Using VASP with SG4, we search for the strain along [001] under uniaxial stress at which the maximum zone-centre phonon frequency without LO shift of ZrSiO4 (I4_1/amd) comes to 1021 cm⁻¹ within 1 cm⁻¹. Runs can be carried out at -2.25, -1.5, -0.75 and 0 % but not in between or beyond these settings.

We start at 0 %, which gives 1000 cm⁻¹. With the first run already at an end of the range and its value too low, there was just one direction left to go. Moving that way to −1.5 % gave 1014 cm⁻¹. A linear estimate through the two most recent results points to about −2.25 %. At −2.25 %, the nearest setting available, we get 1021 cm⁻¹. This meets the tolerance, and the search ends here, having taken three runs in total.

The table below lists all of these runs in the order in which they were made.

\begin{tabular}{lr}
\hline
strain (\%) & max. phonon at Γ, no LO shift (cm⁻¹) \\
\hline
0 & 1000 \\
-1.5 & 1014 \\
-2.25 & 1021 \\
\hline
\end{tabular}